### A search of crystals of space group Pm-3m that contain selenium for a given elastic constant C11

The task is to find, among 8 crystals of space group Pm-3m that contain selenium, one with an elastic constant C11 of 105 GPa, within 1 GPa. Candidates are calculated one by one with SevenNet-0 in SevenNet 0.13.0.

The table lists the formation energy of each candidate from earlier calculations.

```
candidate  formation energy (eV/atom)
Sr4Te3Se                       -1.816
Ca4Te3Se                       -1.726
MgZn3Se4                       -0.609
Ca3SnSe                        -0.926
Mg3ZnSe4                       -1.014
Zn4Te3Se                       -0.244
Ge4Te3Se                       -0.122
Ca3ZnSe4                       -1.567
```

The choice is guided by earlier results. For crystals of space group Pm-3m that contain selenium, a higher formation energy mostly means a higher elastic constant C11.

1. For the first candidate, Ca3SnSe, the elastic constant C11 is 108 GPa.
2. The result is above the target, so we pick a crystal with a lower formation energy. This is Ca3ZnSe4, with -1.567 eV/atom. It yields 95 GPa.
3. By a linear estimate, the target corresponds to a formation energy of about -1.074 eV/atom. Among those left, Mg3ZnSe4 (-1.014 eV/atom) is closest. The calculation gives 105 GPa.

This is within the tolerance. The search is complete.